### Control of the lattice parameter c of Zr2HfTiO8 (C222) through the share of O replaced by S

At which share of O replaced by S does the lattice parameter c of Zr2HfTiO8 (C222) come to 5.8258 Å, within 0.0700 Å? We answered this with PBEsol calculations in VASP. Only 0, 12.5, 75 and 100 % are available as settings for the runs.

At 75 %, the result is 6.9323 Å. The value is too high, and one run does not show which way to go. A run at 0 % gives 5.5629 Å.

A straight line through the last two runs points to about 14 %. The run at 12.5 %, the nearest setting, gives 5.8395 Å. The target was 5.8258 Å, and this result is within the tolerance. The search ended after three runs.

We list the runs in the table below. They appear in the order in which they were made.

| share replaced (%) | c (Å) |
|---|---|
| 75 | 6.9323 |
| 0 | 5.5629 |
| 12.5 | 5.8395 |